Among 12 films with (001) faces, a crystal with an ionisation energy within 0.200 eV of 7.528 eV is sought. Each candidate is calculated in turn with PBE, using GPAW 26.7.0.

For each candidate, the band gap from earlier calculations is given in the table.

```
candidate       crystal structure                    film  band gap (eV)
Na3AsS4(001)              P-42_1c                  10.8 Å            1.8
Ag2CO3(001)                P2_1/m                  15.0 Å            0.8
CaMgZnO3(001)                   –  9 Å, Ca at the surface            1.3
Hf2Ge3O10(001)                  –  7 Å, Hf at the surface            1.4
CsCl(001)               rock salt                   3.5 Å            4.4
SrLaI4(001)                  C2/c                   6.2 Å            0.4
YN(001)                 rock salt                   9.8 Å            0.3
SiGe2(001)                   Cmcm        13.1 Å, H-capped            0.4
NaBiSe2(001)                Fd-3m                  15.1 Å            1.4
SrMoO4(001)                I4_1/a                   6.1 Å            3.7
TiO2(001)                  P2_1/c                   7.5 Å            2.8
SnS2(001)                   Fd-3m                   7.9 Å            1.0
```

The choice is guided by earlier results for films with (001) faces, in which a larger band gap mostly coincides with a higher ionisation energy.

Starting with SnS2(001), the result is 6.003 eV.

Being below the target, this calls for a larger band gap. TiO2(001), at 2.8 eV, gives 7.637 eV.

This crystal satisfies the tolerance and is the one looked for, and the search concludes after two runs.